Which biaxial strain in the (001) plane brings Co2Pt2Si3Ge (Pm) to the wanted mean nearest-neighbour distance?

At which biaxial strain in the (001) plane does the mean nearest-neighbour distance of Co2Pt2Si3Ge (Pm) come to 2.3386 Å, within 0.0010 Å? We run PBEsol calculations in VASP to find out. We restrict the search to -2.4, -1.2, 0, +1.2 and +2.4 %, since the setup allows runs at these settings only.

We start at +2.4 % and get 2.3612 Å. The current value is too high, and stretching a crystal usually moves its atoms apart. The next run therefore uses +1.2 % and returns 2.3537 Å. Drawing a straight line through the last two results, we expect the target at about -1.2 %. The closest setting we can use is -1.2 %, which gives 2.3388 Å. This lies within the tolerance, and the search closes after three runs.